**CsI (CsCl type): finding the right share of Cs replaced by Rb for a target lattice parameter a**

What share of Cs replaced by Rb puts the lattice parameter a of CsI (CsCl type) at 4.463 Å? Within 0.008 Å is good enough. We try settings one by one with PBEsol in Quantum ESPRESSO 7.5. We can't pick any setting we like. We can run at 0, 33.3, 66.7 and 100 %, and only there.

First run: 66.7 %. Result: 4.408 Å. We're below the target. Which way to move? One run can't say. So we try 100 %, and get 4.352 Å. The straight line through the last two results reaches the target near 34 %. So next is 33.3 %, the closest we have. That gives 4.458 Å. Close enough to 4.463 Å. We can stop.